Among 12 crystals that contain tellurium, I looked for one with a density of 3.87 g/cm³ to within 0.20 g/cm³. The calculations were done with PBE in the unnamed plane-wave code, one candidate at a time.

Here are the candidates with their mean atomic masses, which are known in advance:

| candidate | mean atomic mass (u) |
|---|---|
| ZnHg2Pb3Te6 (P3m1) | 154.48 |
| Ta4InTe4Se4 (F-43m) | 128.07 |
| Ta3Te2 (Aem2) | 159.61 |
| Cd2Hg3Te3Se2 (Cm) | 136.73 |
| CsTe2O6 (R-3m) | 53.79 |
| LiIn2CuTe4 (I-4) | 101.32 |
| Al2GaTe2S2 (Pm) | 63.29 |
| MgZn2Te3 (P3m1) | 89.64 |
| Na4CaTe2Cl2 (I4/mmm) | 50.90 |
| MnTe2 (Pa-3) | 103.38 |
| FeTeS (Pmn2_1) | 71.83 |
| PdPtTe2 (P-3m1) | 139.18 |

In earlier results for crystals that contain tellurium, the ones with a higher mean atomic mass were mostly also the ones with a higher density, and that guided the order of the search.

The first calculation, for MnTe2, gave 6.90 g/cm³. The result lies above the target. The next candidate was Na4CaTe2Cl2, with a lower mean atomic mass of 50.90 u, and it gave 2.95 g/cm³. A linear estimate from the last two results points to a mean atomic mass of about 63.12 u. I took Al2GaTe2S2, the nearest of those left with 63.29 u, and got 3.93 g/cm³. Since that is close enough to 3.87 g/cm³, this crystal is the one the search was meant to find, and the search ends after three runs.